Looking for the right minimum direct gap among crystals of space group I-4

The task is to find, among 8 crystals of space group I-4, a crystal whose minimum direct gap is 3.8 eV within 0.1 eV. We use LDA in CP2K and calculate one candidate after the other. The atomic positions and cell shapes were relaxed with PBEsol first. The table below lists the mean atomic mass of each candidate, which is already known.

\begin{tabular}{lr}
\hline
candidate & mean atomic mass (u) \\
\hline
Al5As4P & 46.56 \\
Mg2SiSnN4 & 31.43 \\
In2CdSe4 & 93.99 \\
Sc2CdSe4 & 74.03 \\
Si5GeN8 & 23.22 \\
Zn2GaPN4 & 35.94 \\
SiGe5N8 & 35.95 \\
Ga2CdSe4 & 81.11 \\
\hline
\end{tabular}

For crystals of space group I-4, a higher mean atomic mass mostly goes with a smaller minimum direct gap, according to earlier results. This helps us decide which candidate to try. We start with Ga2CdSe4. Its minimum direct gap is 1.2 eV. We need a higher result, which points to a lower mean atomic mass. Si5GeN8, with 23.22 u, gives 3.8 eV. The result is within the tolerance, and this crystal is the one the search was after.